# A target median optical transition energy among crystals that contain calcium

We search 10 crystals that contain calcium for a median optical transition energy of 10.56 eV within 0.20 eV, calculating each candidate separately with r2SCAN in VASP. The table below shows the band gap of each candidate, as found in earlier calculations.

| candidate | band gap (eV) |
|---|---|
| CaF2 (fluorite) | 7.98 |
| CaHF (half-Heusler) | 5.15 |
| CaHF (P4_222) | 3.80 |
| CaTa2Bi2O9 (I4/mmm) | 2.62 |
| Ca4H7F (P-43m) | 1.55 |
| CaWSe4 (I4_1/a) | 0.66 |
| CaAu2SiS4 (I222) | 1.53 |
| Ca4H3F5 (P-43m) | 5.35 |
| SrCaTi2O6 (P4/mmm) | 2.30 |
| CaHF (P4/nmm) | 3.10 |

Earlier results for crystals that contain calcium show that those with a larger band gap mostly have a higher median optical transition energy. This guides the choice among the candidates. We start with SrCaTi2O6, whose median optical transition energy comes out as 6.31 eV. That is too low, so the next candidate has a larger band gap: CaHF (half-Heusler), at 5.15 eV. It gives 9.30 eV. The result falls short of the target. We pick Ca4H3F5, with a larger band gap of 5.35 eV, and obtain 10.48 eV. This crystal meets the target, and the search ends.